At which share of Al replaced by In does the lattice parameter c of AlN (wurtzite) reach 5.294 Å, within 0.040 Å? MACE-MPA-0 calculations in MACE answer this. Calculations are available only at the following settings: 0, 25, 50, 75 and 100 %.

The search begins at 50 %, with a result of 5.513 Å. The result lies above the target, and one run cannot show which way to move. The run at 100 % gives 5.788 Å.

Drawing a straight line through the last two results puts the target near 10 %. At 0 %, the nearest setting, the value is 5.025 Å. A straight line through the two latest runs gives about 35 %. Rounded to the nearest setting, 25 %, the run yields 5.282 Å. This is within the tolerance, which ends the search after four runs.